The volume per atom of LuS (rock salt) should come to 18.162 Å³, within 0.040 Å³. I searched for the biaxial strain in the (110) plane that does this, using PBEsol in VASP 6.6.1. Keep in mind that the settings are limited to -3, -2, -1 and 0 %.

I began with a run at 0 %. It came out at 18.688 Å³. We are too high at this point. It is known that stretching a crystal usually gives it more volume. That points to -2 %, which gives 18.279 Å³. Drawing a straight line through the last two points gives about -2.6 %. The closest I could run was -3 %, which gave 18.068 Å³. I could not reach 18.162 Å³. The neighbouring settings -3 % and -2 % bracket it, but both results are outside the tolerance. -3 % is closest, with 18.068 Å³. A straight line between them crosses the target near -2.6 %.